**Finding the strain along [111] under uniaxial stress that gives Mg2Si (antifluorite) a target band gap**

We look for the strain along [111] under uniaxial stress that brings the band gap of Mg2Si (antifluorite) to 0.46 eV, allowing a deviation of 0.01 eV. Each run uses mBJ in VASP. These calculations use structures that had already been relaxed with PBEsol. The available settings are 0, +1, +2 and +3 %, and no other values can be run.

Starting at 0 %, we obtain 0.58 eV. Next comes +1 %, which gives 0.56 eV. It is chosen because the first run, made at the extreme setting, gave a value that was too high, so only settings on the opposite side are left to try. We are moving the right way but have not arrived yet, so we continue to +2 %. The result is 0.51 eV. From a straight line through the two latest points, the target should be near +3.0 %. At +3 %, the nearest possible setting, we get 0.46 eV. This meets the target of 0.46 eV within the tolerance, and the search ends.